## Films with (11-20) faces screened for a target ionisation energy

The task is to find, among 9 films with (11-20) faces, one whose ionisation energy equals 5.1 eV within 0.1 eV. Calculations with PBE in SIESTA are done one candidate at a time. The structures used here come from an earlier relaxation with LDA.

Each candidate's band gap is available from earlier calculations. These values appear in the table that follows.

| candidate | crystal structure | film | band gap (eV) |
|---|---|---|---|
| GaAlSb2(11-20) | R3m | 4.3 Å | 1.31 |
| Li3Sb(11-20) | P6_3/mmc | 4.6 Å | 0.87 |
| Ga2AsP(11-20) | R3m | 7.8 Å | 1.09 |
| ScInCdO4(11-20) | R3m | 5.1 Å | 1.51 |
| NaNbSeS(11-20) | P-6m2 | 8.5 Å | 0.15 |
| ZnCdSe2(11-20) | P3m1 | 4.1 Å | 2.83 |
| Si2Ge5C(11-20) | P3m1 | 9.4 Å | 0.18 |
| MgCdTe2(11-20) | P3m1 | 4.5 Å | 2.99 |
| GaAgO2(11-20) | P3m1 | 7.7 Å | 0.86 |

For films with (11-20) faces, earlier results indicate that the band gap and the ionisation energy tend to rise together. This informs which candidate to try.

1. A first calculation, for Li3Sb(11-20), gives an ionisation energy of 3.2 eV.
2. Too low. We move to a larger band gap and select ZnCdSe2(11-20), with 2.83 eV. There the value is 6.0 eV.
3. This is too high. The next candidate should have a smaller band gap. We take ScInCdO4(11-20), with a band gap of 1.51 eV. It gives 5.1 eV.

This is the crystal we were looking for.